The task is to pick out, from 11 films that contain titanium, one that has a density of states near the Fermi level of 0.787 states/eV per atom within 0.030 states/eV per atom. We calculate the density of states near the Fermi level for a single candidate at a time with PBEsol, run in the unnamed plane-wave code. The table below lists the mean nearest-neighbour distance of all candidates, taken from calculations done earlier.

| candidate | crystal structure | film | mean nearest-neighbour distance (Å) |
|---|---|---|---|
| Ti2Al3Co3(11-20) | R3m | 6.9 Å | 2.461 |
| Ti2FeRu(110) | – | 8 Å, Ru at the surface | 2.524 |
| TiNiSi(001) | Pnma | 13.9 Å | 2.373 |
| ZrTi2N3(110) | I4/mmm | 6.5 Å | 2.065 |
| Ti4HgPbC2(11-20) | P-6m2 | 7.8 Å | 2.257 |
| Ti2TaBi(110) | P4/mmm | 9.8 Å | 2.764 |
| HfTi2CN2(110) | I4/mmm | 4.4 Å | 2.082 |
| ZrTiSi2(010) | Pmc2_1 | 5.1 Å | 2.506 |
| Ti2CuAg(110) | P4mm | 4.5 Å | 2.534 |
| Ti3Pd2Bi(101) | – | 12 Å, Bi at the surface | 2.705 |
| TiWPC(11-20) | R3m | 9.4 Å | 2.168 |

We can let earlier results guide the search. Among films that contain titanium, those with a larger mean nearest-neighbour distance have mostly also shown a higher density of states near the Fermi level.

To get started, we calculate Ti2Al3Co3(11-20) and obtain 0.965 states/eV per atom. This is too high, so we next try a crystal with a smaller mean nearest-neighbour distance: Ti4HgPbC2(11-20), whose mean nearest-neighbour distance is 2.257 Å. It gives 0.777 states/eV per atom. That is close enough to 0.787 states/eV per atom, which makes this crystal the one we wanted. We needed two runs to find it.